GFN1-xTB calculations in tblite are used to find the strain along [010] under uniaxial stress that gives Ti4CN3 (Cmmm) a volume per atom of 9.393 Å³. A result within 0.006 Å³ counts as a match. The settings that can be computed are -1.6, -0.8, 0, +0.8 and +1.6 %.

First run: 9.362 Å³ at 0 %.

A value that is too low calls for a change of setting. It is known that stretching a crystal usually gives it more volume. This points to +1.6 %. With +1.6 %, the value is 9.421 Å³.

A straight line through the last two runs reaches the target at about +0.84 %. The nearest available setting is +0.8 %. It gives 9.389 Å³.

The result meets the target within the tolerance. No further runs are needed.